## Finding the biaxial strain in the (0001) plane that gives CaHgSO (P6_3mc) a chosen density

At which biaxial strain in the (0001) plane does the density of CaHgSO (P6_3mc) reach 5.788 g/cm³ within 0.010 g/cm³? Determined by calculations with SevenNet-0 in SevenNet. Runs are possible only at -1.6, -0.8, 0, +0.8 and +1.6 %.

At 0 %: 5.838 g/cm³. The result is too high, and stretching a crystal usually lowers its density. The search therefore continues with +0.8 %, giving 5.782 g/cm³. The search is complete after two runs, as this result lies within tolerance. Exactly 5.788 g/cm³ lies at about +0.714 %, interpolated between runs.